### Searching crystals that contain arsenic for a chosen estimated Vickers hardness

Which of 9 crystals that contain arsenic has an estimated Vickers hardness of 4.48 GPa, within 0.08 GPa? We calculate the estimated Vickers hardness for one candidate at a time with SevenNet-0+D3(BJ) in SevenNet 0.13.0. From earlier calculations, the candidates have these mean nearest-neighbour distances:

```
candidate           mean nearest-neighbour distance (Å)
AlGaSbAs (P3m1)                                    2.52
AlGa4As5 (R3m)                                     2.46
In5As4P (R3m)                                      2.61
Al2SbAs (P-4m2)                                    2.52
Al2AsP (R3m)                                       2.38
AlGa3Sb2As2 (P3m1)                                 2.50
Al5As4P (R3m)                                      2.42
In3As2P (I-4m2)                                    2.60
Al3SbAs2 (P3m1)                                    2.49
```

A guide for crystals that contain arsenic: when the mean nearest-neighbour distance is larger, the estimated Vickers hardness is mostly lower. Earlier results show this. Al2SbAs is tried first. Its estimated Vickers hardness is 3.33 GPa. The value is too low. Next comes Al5As4P, whose mean nearest-neighbour distance is smaller, at 2.42 Å. It gives 5.19 GPa. With a straight line through the last two results, we expect the target near a mean nearest-neighbour distance of 2.46 Å. We take AlGa4As5 (2.46 Å) and get 4.19 GPa. The search stopped after three runs without a match. The guiding rule and the results place the wanted mean nearest-neighbour distance between 2.42 Å and 2.46 Å. No untried crystal lies in this interval. The closest value, 4.19 GPa, belonged to AlGa4As5.